# Finding the biaxial strain in the (001) plane that gives ZnSe (zinc blende) a target density

Which biaxial strain in the (001) plane brings the density of ZnSe (zinc blende) to 5.07 g/cm³, within 0.01 g/cm³? The answer is sought with PBE in GPAW 26.7.0. Calculations are available only at the following settings: -1.5, -0.75, 0, +0.75 and +1.5 %.

The search begins at 0 %, with a result of 5.10 g/cm³. The value so far is too high. Since stretching a crystal usually lowers its density, the next run moves to +0.75 %, which gives 5.07 g/cm³. The result is close enough to the target of 5.07 g/cm³, and the search stops here.